The aim here is to find the share of In replaced by Al that gives In4Sb3As (P-43m) a band gap of 0.83 eV within 0.04 eV. All calculations were done with revPBE+D3(BJ) in Quantum ESPRESSO 7.5. The structures used here are those obtained from an earlier relaxation with PBEsol. Only 0, 50, 75 and 100 % can be used as settings.

Starting at 75 %, I obtain 0.60 eV.

The value is too low. Since one run alone does not indicate the direction, I tried 50 % next and obtained 0.34 eV.

A linear estimate from the last two points gives about 97 %, so I chose the nearest available setting, 100 %. This yields 0.84 eV.

The value is within the tolerance, so the search was complete after three runs.